**Screening films with (010) faces for a specified band gap**

To find which of 8 films with (010) faces reaches a band gap of 3.9 eV within 0.1 eV, the band gap is calculated for one candidate after another with PBEsol in Quantum ESPRESSO.

The table lists the mean nearest-neighbour distance of every candidate, taken from earlier calculations.

| candidate | crystal structure | film | mean nearest-neighbour distance (Å) |
|---|---|---|---|
| CoNi2Pt2(010) | Imm2 | 7.2 Å | 2.4307 |
| HfTiO4(010) | P2_1/m | 7.7 Å | 1.8529 |
| TiSi(010) | Cmmm | 12.3 Å | 2.6218 |
| NaCoF4(010) | Cmmm | 7.1 Å | 1.9625 |
| Ga2In2SbAs3(010) | Cm | 8.4 Å | 2.5265 |
| NbW2Mo2(010) | Fmm2 | 6.7 Å | 2.6851 |
| AgBiO2(010) | C2/m | 3.5 Å | 2.0274 |
| Na3In2CoO6(010) | C2/m | 9.4 Å | 2.0699 |

Earlier results for films with (010) faces show that those with a larger mean nearest-neighbour distance mostly have a smaller band gap. This guides the choice. Run 1 is NbW2Mo2(010). Its band gap is 0.0 eV. Too low. The next choice is HfTiO4(010), whose mean nearest-neighbour distance is smaller at 1.8529 Å. It yields 3.9 eV. This crystal meets the criterion, so no further candidates are checked.